This search looks for the biaxial strain in the (110) plane that brings the maximum zone-centre phonon frequency without LO shift of SiSnC2 (P-4m2) to 705 cm⁻¹, with a tolerance of 3 cm⁻¹, using PBEsol calculations run in VASP 6.6.1. We were able to run the calculations at -3, -1.5, 0, +1.5 and +3 %, and at no other settings.

The first run, at -1.5 %, gives 719 cm⁻¹.

The first value is too high. A run at -3 % is needed to establish the direction, and it gives 731 cm⁻¹.

From a straight line through the latest two values, the target falls at roughly +0.2 %. Running the nearest setting, 0 %, gives 706 cm⁻¹.

This is within the tolerance, and the search ends with three runs in total.